The task: find the share of Te replaced by S at which GeTe (single layer) has a mean nearest-neighbour distance of 2.519 Å, give or take 0.020 Å. Each trial is a PW91 calculation run in GPAW 26.7.0. The available settings are limited to 0, 16.7, 50, 83.3 and 100 %.

The first run, at 100 %, gives 2.423 Å. We began at one end of the range and got a value below the target. The search can only continue in one direction now. Trying 50 % gives 2.508 Å. This meets the target of 2.519 Å within the tolerance, which took two runs in all.